# Finding the shear strain between [010] and [001] that gives Si3GeO8 (Cmmm) the wanted mean nearest-neighbour distance

To find the shear strain between [010] and [001] that brings the mean nearest-neighbour distance of Si3GeO8 (Cmmm) to 1.7730 Å, within a tolerance of 0.0006 Å, a sequence of LDA calculations was run with VASP 6.6.1. Calculations are available only at 0, +1.12, +2.25 and +3.38 %, so the answer has to be drawn from these settings.

At 0 %, the initial calculation yields 1.7768 Å.

A value that is too high at the very end of the range leaves only the settings on one side to be tried, and the search accordingly moved to +1.12 %, where the result was 1.7730 Å.

This value is within the tolerance of the target, so no further runs were needed, and the search was complete after two runs.